Target: a Fermi velocity of 3.96 ×10⁵ m/s (tolerance 0.02 ×10⁵ m/s) for VNiPt (Imm2), adjusted through the biaxial strain in the (010) plane. Method: PBE, FLEUR MaX-R8.1. The computed settings are restricted to -3.6, -2.4, -1.2 and 0 %.

Starting at 0 %, the calculation gives 3.48 ×10⁵ m/s. An end setting was used first and its value is too low. Only one side is left to search, and −2.4 % comes next, with 3.83 ×10⁵ m/s. Drawing a straight line through the last two points places the target at about −3.3 %. The run at −3.6 %, the nearest available setting, gives 3.95 ×10⁵ m/s. With this result inside the tolerance, the search is complete. It required three runs.